I want the biaxial strain in the (0001) plane at which Li2TaNbS6 (R3) has a minimum direct gap of 1.801 eV, to within 0.008 eV. To find it, I run HSE06@PBE calculations in GPAW. All structures were first relaxed with PBE, and I used them as they were. The settings available to me are -2, -1, 0, +1 and +2 %, and nothing in between.

My first calculation is at +2 %, and the result is 1.905 eV. Starting from the extreme setting gave a value that is too high, so I move inward to 0 %. The result is 1.826 eV.

I draw a straight line through the last two results. It meets the target near −0.6 %, so I run at −1 %, the closest setting, and get 1.785 eV. Since −1 % and 0 % are adjacent settings whose results straddle the target of 1.801 eV, and both fall outside the tolerance, no setting succeeds. I report −1 % as the closest, with 1.785 eV, and an interpolated estimate of about −0.6 %.